The question here is which of 13 crystals of three elements reaches a mean nearest-neighbour distance of 2.3397 Å, give or take 0.0300 Å. We calculated the mean nearest-neighbour distance one candidate at a time, using r2SCAN in the unnamed plane-wave code. Here is the mean atomic mass of each candidate, which is known before the search starts.

| candidate | structure | mean atomic mass (u) |
|---|---|---|
| Si5GePb2 | Cm | 78.4 |
| SrGeO3 | R32 | 41.6 |
| PtIrMo6 | Pm-3 | 120.4 |
| MgHgS2 | P3m1 | 72.3 |
| In2Au2Pd | P-3m1 | 146.0 |
| YHF | half-Heusler | 36.3 |
| ZrSn3S8 | R-3m | 58.7 |
| ZnCd2Pd | Pmm2 | 99.2 |
| Pt4GeTe5 | R-3m | 149.1 |
| ScAuSi | P-6m2 | 90.0 |
| SrZn3Cu2 | P6/mmm | 68.5 |
| ScGa2N3 | P3m1 | 37.7 |
| AlIn4As5 | R3m | 86.1 |

Previous results for crystals of three elements suggest that the mean atomic mass and the mean nearest-neighbour distance tend to rise together: a higher mean atomic mass mostly means a larger mean nearest-neighbour distance. We let this guide our choice.

We started with In2Au2Pd, which gives 2.7553 Å.

This is higher than we want, so we went to AlIn4As5, whose mean atomic mass of 86.1 u is lower. We get 2.5828 Å.

The result is too high. ZrSn3S8, with a mean atomic mass of 58.7 u, is a candidate with a lower mean atomic mass, and it gives 2.5788 Å.

The value is above the target, so we picked YHF, which has a lower mean atomic mass (36.3 u). Its result is 2.3350 Å.

So this is the crystal we were looking for.